Finding the pressure that gives Rb2O (antifluorite) a chosen minimum direct gap

This section describes how I searched for the pressure at which the minimum direct gap of Rb2O (antifluorite) equals 2.80 eV within 0.02 eV, with calculations at the r2SCAN level in the unnamed plane-wave code. Only 0, 0.5, 1, 1.5 and 2 GPa can be used as settings.

I started at 0.5 GPa, which gives 2.56 eV.

The first result lies below the target. To find out which way to go, I made a second run at 0 GPa and obtained 2.48 eV.

A straight line through the last two runs reaches the target at about 2.00 GPa. The nearest available setting is 2 GPa, which gives 2.79 eV.

This falls within the tolerance, which ends the search after three runs.